# Which of the crystals that contain tantalum has the wanted maximum zone-centre phonon frequency without LO shift

The question is which of 9 crystals that contain tantalum has a maximum zone-centre phonon frequency without LO shift of 349.0 cm⁻¹, within 10.0 cm⁻¹. I calculated the maximum zone-centre phonon frequency without LO shift with PET-OMat-S in UPET, one candidate at a time. Here is the volume per atom for each candidate, taken from earlier calculations:

| candidate | structure | volume per atom (Å³) |
|---|---|---|
| HfTaSi2 | R-3m | 18.0 |
| HfTa2CrN4 | P3m1 | 13.0 |
| Ta3Mn3Sb2 | Pmm2 | 16.8 |
| TaAl2Rh | P4/mmm | 15.4 |
| TaNbMo2P4 | Pmm2 | 15.3 |
| ZrTaAl4Co6 | Pmm2 | 13.0 |
| TiTaAl3Co3 | P-4m2 | 13.7 |
| Ta2Co3Mo3 | Amm2 | 14.5 |
| Hf2TaNbCN3 | P4mm | 11.5 |

Earlier results for crystals that contain tantalum show that a larger volume per atom mostly goes with a lower maximum zone-centre phonon frequency without LO shift, so that's a useful guide for picking the next candidate. HfTa2CrN4 comes first, at 582.4 cm⁻¹. That's too high, so next is a crystal with a larger volume per atom: Ta3Mn3Sb2, at 16.8 Å³. It gives 270.2 cm⁻¹. A straight line through the last two results puts the target at a volume per atom of about 15.8 Å³. Of the candidates left, TaAl2Rh is closest (15.4 Å³), and it gives 344.1 cm⁻¹. It's within the tolerance, so this is the one. Total: three runs.